Finding the share of Pb replaced by Cd that gives PbS (rock salt) a chosen volume per atom

The aim here is to find the share of Pb replaced by Cd at which the volume per atom of PbS (rock salt) reaches 20.181 Å³, to within 0.300 Å³. This was done with calculations using HSE06 in the unnamed code. In practice, runs were possible at the following settings and no others: 0, 16.7, 50, 83.3 and 100 %.

I started at 16.7 %, which gives 25.600 Å³. The value is above the target, but with only one result the direction is unclear, so I tried 50 % next, which gives 23.457 Å³. The change was in the right direction but too small, so a run was made further along at 83.3 %, giving 21.266 Å³. The last two runs, joined by a straight line, point to about 100 %. At 100 %, the closest setting to that, the value is 20.271 Å³. This lies close enough to the target of 20.181 Å³, and the search was therefore stopped after four runs.

For reference, every run is summarised in the following table in the order it was performed.

| share replaced (%) | volume per atom (Å³) |
|---|---|
| 16.7 | 25.600 |
| 50 | 23.457 |
| 83.3 | 21.266 |
| 100 | 20.271 |